Finding the share of Zn replaced by Cd that gives ZnCo2Si (P4/mmm) a chosen lattice parameter c

The aim is to find the share of Zn replaced by Cd that gives ZnCo2Si (P4/mmm) a lattice parameter c of 5.731 Å, to within 0.040 Å. Runs with HSE12 in the unnamed code settle the question. Runs are available only at the following settings: 0, 33.3, 66.7 and 100 %.

The first calculation is done at 100 % and comes out at 6.538 Å. A first run at the edge of the range gave too high a value. There is nothing further out to try, so the search moves inward to 66.7 %, which yields 6.405 Å. The direction was right, but the step was too small. At 0 %, further along, the result is 5.751 Å. This is close enough to 5.731 Å, so no further runs are needed.